**Search among crystals that contain sodium for a set band gap**

There are 9 crystals that contain sodium. We need one with a band gap of 1.5 eV within 0.1 eV. Each candidate is run separately with rSCAN in GPAW. Before these calculations, the structures were relaxed with PBEsol. The search starts from the known mean atomic mass of each crystal, listed here.

| candidate | mean atomic mass (u) |
|---|---|
| NaAgBr2 (R-3m) | 73 |
| NaAgCl2 (R-3m) | 50 |
| NaNbO3 (R3c) | 33 |
| NaGaSiGeO6 (C2) | 29 |
| NaGaGe2O6 (C2/c) | 33 |
| NaLiTa2O6 (R3) | 49 |
| Na2SnPbI6 (P4/mmm) | 113 |
| NaAgF2 (R-3m) | 42 |
| Na3BS3 (C2/c) | 25 |

Earlier results for crystals that contain sodium show that a higher mean atomic mass mostly goes with a smaller band gap. This guides the choice.

1. We start with NaAgCl2. Result: 3.1 eV.
2. Too high. Next is a crystal with a higher mean atomic mass: NaAgBr2, at 73 u. It gives 2.8 eV.
3. Too high. We choose Na2SnPbI6, with a higher mean atomic mass of 113 u. It gives 0.7 eV.

Search closed. Based on the results so far and the search rule, the target crystal should have a mean atomic mass between 73 u and 113 u. No untried candidate falls in that range. The closest result was that of Na2SnPbI6, at 0.7 eV.